## Setting the strain along [0001] under uniaxial stress to obtain a target transverse strain for Hg2TeS (P3m1)

Using GPAW and PBEsol, we look for the strain along [0001] under uniaxial stress at which the calculated transverse strain of Hg2TeS (P3m1) equals -0.37 %, allowing a deviation of 0.07 %. The calculations in this exercise can only be run at the following settings: -2, -1, +1 and +2 %.

The first calculation, at -1 %, yields 0.33 %. Our current result is too high, and we know that a crystal that is stretched in one direction usually shrinks across it. This tells us which side of the range to search, and the next run, with +2 %, gives -0.65 %.

Fitting a straight line through the last two runs, we expect the target at about +1.1 %, so the next run is at +1 %, the nearest possible setting. It gives -0.33 %. This meets the target of -0.37 % within the tolerance, and the search is complete.